Here the question is which crystal among 13 crystals that contain silicon reaches a minimum direct gap of 5.83 eV, within 0.20 eV. We calculate the minimum direct gap candidate by candidate with PBE in VASP. The crystal structures used here had been relaxed beforehand with PBEsol.

We can use the mean atomic mass, which is already known for all candidates, and which the table below lists.

| candidate | structure | mean atomic mass (u) |
|---|---|---|
| Si6GeSnO16 | C2 | 26 |
| Ba2SiO4 | Pnma | 52 |
| BaGa2Si2O8 | P-3 | 35 |
| TiSi2O6 | C222 | 22 |
| Si4GeSn | Imm2 | 51 |
| SiGe | Ama2 | 50 |
| Si2Ge | Cm | 43 |
| Si7Ge3 | Imm2 | 41 |
| Li4Cd2SiGeO8 | Pm | 30 |
| Si3Ge7 | R3m | 59 |
| SiGe | C2/m | 50 |
| TiSiO4 | P2 | 23 |
| SiO2 | P6_422 | 20 |

Earlier results for crystals that contain silicon show that those with a higher mean atomic mass mostly have a smaller minimum direct gap, and we use this to guide the choice of candidates.

The calculation for SiGe (C2/m), our first candidate, yields 0.77 eV. The result lies below the target. Following the rule of thumb, we pick a crystal whose mean atomic mass is lower, namely SiO2 (20 u), and obtain 5.70 eV. At 5.70 eV, the result for SiO2 meets the target of 5.83 eV, and the search is complete after two runs.